## Locating a crystal of specified band gap among crystals that contain boron

Among 12 crystals that contain boron, one is sought whose band gap lies within 0.10 eV of 2.60 eV. The band gap is obtained candidate by candidate from PBE calculations in Quantum ESPRESSO. The geometries were taken from an earlier relaxation with rev-vdW-DF2. Each candidate's mean atomic mass, known beforehand, is given in the table below.

| candidate | mean atomic mass (u) |
|---|---|
| BN (Fmm2) | 12 |
| B3Sb2N5 (Fmm2) | 35 |
| B2PN (Pmm2) | 17 |
| AlBP2 (Pmma) | 25 |
| AlBAs2 (Pmma) | 47 |
| BN (P-6m2) | 12 |
| Al2B3N5 (Fmm2) | 16 |
| B2AsN (Pmm2) | 28 |
| BN (P6_3/mmc) | 12 |
| AlBN2 (Pmma) | 16 |
| AlBSb2 (Pmma) | 70 |
| AlB3PN3 (Imm2) | 17 |

Among crystals that contain boron, a higher mean atomic mass has mostly gone with a smaller band gap in earlier results, and the choice is guided by this.

The first candidate is AlBAs2, with a band gap of 0.00 eV. With the result below the target, B2PN follows, having a mean atomic mass of 17 u, which is lower. Its result is 1.32 eV. The result falls short of the target. The next candidate is therefore BN (Fmm2), whose mean atomic mass is lower at 12 u, and it yields 3.43 eV. With the result above the target, Al2B3N5 follows, having a mean atomic mass of 16 u, which is higher. Its result is 2.57 eV. This crystal meets the target within the tolerance and is the one sought, found after four runs.